# Finding the strain along [001] under uniaxial stress at which Ta3Si2Ge4 (C222) has the required uniaxial stress

At which strain along [001] under uniaxial stress does the uniaxial stress of Ta3Si2Ge4 (C222) reach 3.42 GPa, within 0.70 GPa? This is answered with PET-MAD-S 1.6 calculations in UPET 0.3.1. Calculations can be carried out only at the following settings: -2, -1, +1 and +2 %.

Starting at +2 %, the result is 6.14 GPa. Because more stretching needs more tensile stress, a value that is too high indicates which side to search next. The choice is -1 %, giving -3.55 GPa. Using a straight line through the last two runs, the estimate is about +1.2 %. The nearest setting, +1 %, yields 3.19 GPa. This meets the target of 3.42 GPa within the tolerance, and no further runs are needed after three runs.